# Locating the thickness of a film with (100) faces at which ZnCdO2 (Pmn2_1) reaches the wanted minimum direct gap

Task for ZnCdO2 (Pmn2_1): tune the thickness of a film with (100) faces until the minimum direct gap hits 0.69 eV, within 0.02 eV. All runs use PBEsol in Quantum ESPRESSO. The only settings we can calculate are 5.1, 6.8, 8.5 and 10.2 Å.

First run at 6.8 Å: 0.91 eV.

The result lies above the target. To find out which way to go, we run at 10.2 Å and get 0.69 eV. This is within the tolerance, so the search stops here.